Finding the share of N replaced by C that gives NbN (NiAs type) a chosen volume per atom

The aim here is a volume per atom of 10.65 Å³ for NbN (NiAs type), to within 0.03 Å³, by adjusting the share of N replaced by C. Each trial is a calculation with AM05 in VASP 6.6.1. Only the following settings can be computed: 0, 33.3, 66.7, 83.3 and 100 %.

Starting at 66.7 %, the calculation returns 10.92 Å³. Since the result lies above the target and one run says nothing about the trend, a second run follows at 100 %. The result is 11.10 Å³.

The last step went the wrong way, so the next run is at 0 %, on the other side. It gives 10.60 Å³. One of the runs at 0 % and 66.7 % is above the target and the other below it. A run at 33.3 %, in between, gives 10.74 Å³. The target of 10.65 Å³ falls in the gap between two neighbouring settings, 0 % and 33.3 %. Both results stay outside the tolerance, so no setting qualifies. The best available is 0 %, giving 10.60 Å³, while a straight-line estimate between the two points to about 12 %.